Target: an ionisation energy of 4.03 eV for C (R-3), within 0.04 eV. The thickness of a hydrogen-capped film with (10-11) faces is varied, and each run is calculated with r2SCAN+D3(BJ)-ATM in the unnamed plane-wave code. Before the calculations, each structure was relaxed with PBEsol. Calculations are available only at 4, 7.1, 10.3 and 13.4 Å.

Starting at 4 Å, the result is 4.74 eV. With the value of the first run too high at the extreme setting, the search can proceed in one direction only. It continues with 10.3 Å, giving 4.03 eV. The run at 10.3 Å gives 4.03 eV and meets the target of 4.03 eV, after two runs.